The question here is which of 14 sheets that contain indium has an energy above the bulk of 0.46 J/m², within 0.01 J/m². The energy above the bulk was calculated with PBE+D3(BJ) in GPAW, for one candidate at a time. For each candidate, the mean nearest-neighbour distance is already known from earlier calculations, as listed below.

```json
[
  {"candidate": "In2TeSe", "form": "2 layers", "mean nearest-neighbour distance (Å)": 2.7182},
  {"candidate": "InSb3Te6", "form": "2 layers", "mean nearest-neighbour distance (Å)": 2.9841},
  {"candidate": "InBi2SbTe6", "form": "single layer", "mean nearest-neighbour distance (Å)": 3.0089},
  {"candidate": "InSb3Te5Se", "form": "2 layers", "mean nearest-neighbour distance (Å)": 2.9470},
  {"candidate": "Ga2In4Se5S", "form": "single layer", "mean nearest-neighbour distance (Å)": 2.5305},
  {"candidate": "Ga5In3Se8", "form": "2 layers", "mean nearest-neighbour distance (Å)": 2.5141},
  {"candidate": "In2Sb2Te3Se3", "form": "single layer", "mean nearest-neighbour distance (Å)": 2.8222},
  {"candidate": "Ga4In2Se3S3", "form": "single layer", "mean nearest-neighbour distance (Å)": 2.4326},
  {"candidate": "GaIn3S4", "form": "single layer", "mean nearest-neighbour distance (Å)": 2.4614},
  {"candidate": "In6Te2Se3S", "form": "single layer", "mean nearest-neighbour distance (Å)": 2.6597},
  {"candidate": "GaIn5Se5S", "form": "2 layers", "mean nearest-neighbour distance (Å)": 2.5796},
  {"candidate": "In4Te2SeS", "form": "2 layers", "mean nearest-neighbour distance (Å)": 2.7035},
  {"candidate": "Ga5InTe6", "form": "single layer", "mean nearest-neighbour distance (Å)": 2.5914},
  {"candidate": "In4Te3S3", "form": "2 layers", "mean nearest-neighbour distance (Å)": 2.6128}
]
```

Among sheets that contain indium, a larger mean nearest-neighbour distance mostly goes with a higher energy above the bulk, according to earlier results. This guides which candidate to try next. We started with In6Te2Se3S, which gives 0.28 J/m². The result falls short of the target, which points to a crystal with a larger mean nearest-neighbour distance. For InBi2SbTe6, with 3.0089 Å, the value is 0.46 J/m². This crystal satisfies the target of 0.46 J/m², which ends the search.